# Searching crystals that contain tellurium for a chosen effective hole mass

The task is to find, among 9 crystals that contain tellurium, one with an effective hole mass of 1.81 mₑ, give or take 0.06 mₑ. Each candidate is calculated in turn with MS1 in VASP.

Each candidate's band gap is already known from past calculations. The table gathers them in one place.

```
candidate,structure,band gap (eV)
MgGa2Te4,I-4,1.824
Zn2Be3CdTe3Se3,P31m,1.786
MgGa2Te2Se2,C2,1.837
MgGa2TeSe3,P1,2.084
SrAg2Te2,P-3m1,1.098
MgGa2Te3Se,P1,1.876
Al2TeS2,I4_1md,3.203
AlGa3Te2S4,Cm,2.454
Al3GaTe2S4,Cm,2.360
```

Among crystals that contain tellurium, a larger band gap usually goes with a larger effective hole mass. The search uses this as a guide.

The first calculation is for Zn2Be3CdTe3Se3. It yields 0.35 mₑ. That is too low, so the next candidate should have a larger band gap. The choice is AlGa3Te2S4, whose band gap is 2.454 eV. It gives 1.83 mₑ. That result is close enough to the target of 1.81 mₑ. The search ends with this crystal.